## A search among crystals of space group Cmmm that contain tungsten for a given density of states near the Fermi level

One of 13 crystals of space group Cmmm that contain tungsten with a density of states near the Fermi level of 0.71 states/eV per atom, within a tolerance of 0.04 states/eV per atom, is sought. The candidates are calculated in turn with PBE, using VASP. The candidates are listed below together with their mean atomic mass, which is already known.

```
candidate  mean atomic mass (u)
NbW                      138.37
NbWS4                     67.50
ZrW                      137.53
HfW                      181.17
Ti2Ru3W                   97.13
VW                       117.39
VWSi2Ge2                  72.70
W2Mo                     154.54
AgW                      145.86
TiW                      115.85
IrWO4                     73.34
TaWAs4                   110.75
WSiGe                     94.85
```

In earlier results for crystals of space group Cmmm that contain tungsten, the density of states near the Fermi level mostly rises with the mean atomic mass, a higher mean atomic mass going with a higher density of states near the Fermi level. This trend guides the selection. The search begins with IrWO4, and its density of states near the Fermi level is found to be 0.28 states/eV per atom. A crystal with a higher mean atomic mass is needed because the last value is too low. The choice falls on TaWAs4 (mean atomic mass 110.75 u), which gives 0.49 states/eV per atom. If the last two results are joined by a straight line, the target corresponds to a mean atomic mass of about 149.94 u. Among the remaining crystals, AgW, at 145.86 u, lies nearest. It yields 0.69 states/eV per atom. With this, the crystal that was sought has been found.